### The mean nearest-neighbour distance of crystals of space group P4mm that contain phosphorus and the search for a prescribed value

Among 12 crystals of space group P4mm that contain phosphorus, a crystal is sought whose mean nearest-neighbour distance is 2.790 Å, to within 0.030 Å. For this purpose the mean nearest-neighbour distance is calculated candidate by candidate with PBEsol using GPAW. The following table gives the mean atomic mass of the candidates, which is available before any calculation is made.

| candidate | mean atomic mass (u) |
|---|---|
| Cs2Mg2SbP | 77.86 |
| In2BiP | 117.40 |
| NaTi2PC | 32.34 |
| BaCd2AsP | 93.61 |
| BaZn2AsP | 74.80 |
| KIn2PC | 62.34 |
| Na2Mg2SbP | 41.22 |
| Li2Fe2AsP | 38.58 |
| Ca2LaPC | 52.41 |
| Li2Fe2SbP | 46.38 |
| Rb2Mg2SbP | 62.05 |
| Li2PbBiP | 92.21 |

For crystals of space group P4mm that contain phosphorus, a higher mean atomic mass has mostly been found to go with a larger mean nearest-neighbour distance in earlier results, and the choice of the next candidate is guided accordingly.

A value of 2.230 Å results for NaTi2PC, the first candidate. This result is too low, so a crystal with a higher mean atomic mass is taken next: Li2PbBiP, with a mean atomic mass of 92.21 u. It gives 2.674 Å. A straight line through the last two points meets the target at a mean atomic mass of about 107.85 u. The candidate nearest to this among those left is In2BiP (117.40 u), which gives 2.808 Å. The target of 2.790 Å is met within the tolerance, and the search among the crystals ends here.